Consider YAlO3 (Imma). Calculations with r2SCAN in VASP are used to find the strain along [100] under uniaxial stress at which its volume per atom equals 9.975 Å³, to within 0.007 Å³. The setting cannot be varied freely here, because results can be obtained at -2.25, -1.5, -0.75 and 0 % and at no other values.

Our first run is made at 0 %, and it gives 10.107 Å³. At this stage the value is too high. It is known that stretching a crystal usually gives it more volume, and so the setting -0.75 % should bring the value closer to the target. The run gives 10.063 Å³. Drawing a straight line through the last two results, we expect the target near -2.25 %. We therefore run at -2.25 %, the closest setting available, and obtain 9.975 Å³. The result lies within the tolerance, and the search for 9.975 Å³ is complete after three runs.